Finding a desired maximum atomic spin moment among crystals that contain platinum

This search covers 13 crystals that contain platinum. We seek a maximum atomic spin moment of 0.7 μB within 0.1 μB. Each candidate is calculated in turn with TPSS in VASP. Structural relaxation was done separately, with PBE. The density of states near the Fermi level of the candidates, from earlier calculations, is listed below.

```
candidate    structure  DOS within 0.2 eV of the Fermi level (states/eV per atom)
Co2NiPt3         P-3m1                                                      1.264
MnFeNi4Pt2        Pmm2                                                      0.631
MnCoNi4Pt2        Pmm2                                                      0.984
Ni2Pt           I4/mmm                                                      1.403
MnNi4PdPt2        Pmm2                                                      1.202
MnNi4Pt2Ru        Pmm2                                                      1.065
MnFeNiPt          Pmmm                                                      1.025
FeNi6Pt           Pmm2                                                      1.276
CoPdPt            P3m1                                                      1.064
CoPd2Pt             Cm                                                      1.065
Fe2Co2NiPt      P4/mmm                                                      0.809
Ni5Pt             P2/m                                                      1.506
Fe2Ni2PdPt3       Pmm2                                                      0.811
```

In earlier results for crystals that contain platinum, a smaller maximum atomic spin moment mostly comes with a higher density of states near the Fermi level. Candidates are chosen with this in mind. For MnFeNiPt, the first candidate, the maximum atomic spin moment is 3.4 μB. Too high, so a crystal with a higher density of states near the Fermi level is tried: Ni5Pt, at 1.506 states/eV per atom, which gives 0.7 μB. This crystal is the one sought, and the search stops.